This section determines the share of Zr replaced by Ta that brings the mean nearest-neighbour distance of Zr6NiGe2 (P-62m) to 2.6849 Å, to within 0.0040 Å, using r2SCAN as implemented in VASP 6.6.1. Calculations are available only at the settings 0, 33.3, 50, 83.3 and 100 %.

The first run, at 100 %, gives 2.6062 Å. The result of the first run, made at an end of the range, is too low. Only settings on one side are left, and 50 % comes next, giving 2.6841 Å. The target is met at 50 %, where the calculation gives 2.6841 Å. This took two runs.